### Adjusting biaxial strain in the (001) plane to reach a chosen effective hole mass for W3MoSe8 (Imm2)

The question is at what biaxial strain in the (001) plane the effective hole mass of W3MoSe8 (Imm2) reaches 0.746 mₑ, to within 0.007 mₑ. It is answered by calculations with GFN1-xTB in tblite 0.8.0. Worth bearing in mind that runs are limited to -1, -0.5, 0, +0.5 and +1 %.

Starting at 0 %, the result is 0.765 mₑ. That is too high, and one run does not show which way to go, so a second run is made at +0.5 %. It gives 0.810 mₑ. The change was in the wrong direction, so -1 %, on the opposite side, is tried next. It gives 0.700 mₑ. A straight line through the last two runs reaches the target at about -0.37 %. The nearest setting available is -0.5 %, which gives 0.728 mₑ. Search ends without a match. The target of 0.746 mₑ falls between the results for -0.5 % and 0 %, adjacent settings, and both miss by more than the tolerance. Best available: -0.5 %, giving 0.728 mₑ. Linear interpolation puts the target at roughly -0.26 %.